For AlIn3O6 (R3), the question is at which biaxial strain in the (0001) plane the band gap reaches 1.54 eV, within 0.02 eV. Calculations with PBE in GPAW answer it one run at a time. Only the following settings can be computed: -1.6, -0.8, 0, +0.8 and +1.6 %.

At 0 %, the starting point, the result is 1.63 eV. The value is above the target, but from one run we cannot yet tell which way the setting should change. A second run at −0.8 % gives 1.70 eV. A linear estimate from the last two runs puts the target near +1.03 %. The nearest setting we can use is +0.8 %, and it yields 1.54 eV. The target of 1.54 eV has now been reached closely enough, and the search finishes after three runs.